Finding the pressure that gives La2MgS4 (spinel) a desired minimum direct gap

We ask at which pressure the minimum direct gap of La2MgS4 (spinel) reaches 1.53 eV, within 0.01 eV, and answer this with PBEsol calculations in VASP 6.6.1. Runs are available at 0, 1.5, 3 and 4.5 GPa and at no other settings.

At 0 GPa, the starting point, the result is 1.63 eV.

Because the first run was already at a limit of the range and came out too high, the remaining choices all fall on one side. 1.5 GPa was next in line and produced 1.60 eV.

A straight line through the last two runs reaches the target at about 5.0 GPa. The nearest available setting is 4.5 GPa, which gives 1.53 eV.

The result falls within the tolerance, so this setting is the one we keep.

All of the runs described above are summarised in the following table, in chronological order.

```
pressure (GPa)  minimum direct gap (eV)
0                                  1.63
1.5                                1.60
4.5                                1.53
```